Band gap of crystals of space group C2/c: locating a target value

Among 15 crystals of space group C2/c, we look for one with a band gap of 2.6 eV, to within 0.1 eV. Candidates are calculated one after another with LDA in GPAW. The crystal structures had been relaxed with PBEsol beforehand.

For each candidate, the mean atomic mass is already available:

```
candidate  mean atomic mass (u)
NaVO3                        24
Pt4B3                       116
LiTaGeO5                     43
CaZnSi2O6                    26
KNaTiO3                      26
Hf2CrN3                      75
AlInSe2                      75
RbNaTiO3                     34
Hg2P3Cl                      88
MoP4                         44
ZnCdSi2O6                    33
Ni5Ge3                       64
Ta2O5                        63
PdSb2                       117
NaTiAgO3                     38
```

Among crystals of space group C2/c, a higher mean atomic mass has mostly gone with a smaller band gap in earlier results. The search uses this as a guide. We start with PdSb2. The result is 0.0 eV. Too low, so a lower mean atomic mass is chosen: Ni5Ge3, at 64 u. Result: 0.0 eV. To raise the result, CaZnSi2O6 is taken next, with a lower mean atomic mass of 26 u. It gives 4.1 eV. Linear estimate: mean atomic mass about 40 u. Nearest remaining candidate: NaTiAgO3, 38 u. Result: 0.9 eV. Fitting a straight line to the last two results gives a mean atomic mass of roughly 32 u. Of those left, ZnCdSi2O6 (33 u) is nearest, and its value is 2.6 eV. The result is within the tolerance, so this is the crystal that was looked for.